## In4SbAs2P (Cmmm): volume per atom against share of In replaced by Al

Which share of In replaced by Al brings the volume per atom of In4SbAs2P (Cmmm) to 24.39 Å³? We accept results within 0.30 Å³. Each run is done with UPET 0.3.1 at the PET-OMat-S level. Runs can be done at 0, 25, 50, 75 and 100 % and nowhere else. Any answer has to come from one of these settings.

At 50 %, the first calculation gives 22.00 Å³.

The value is below the target. To find the direction, a second run is made at 0 %. The result is 24.36 Å³. That is close enough to 24.39 Å³. We stop after two runs.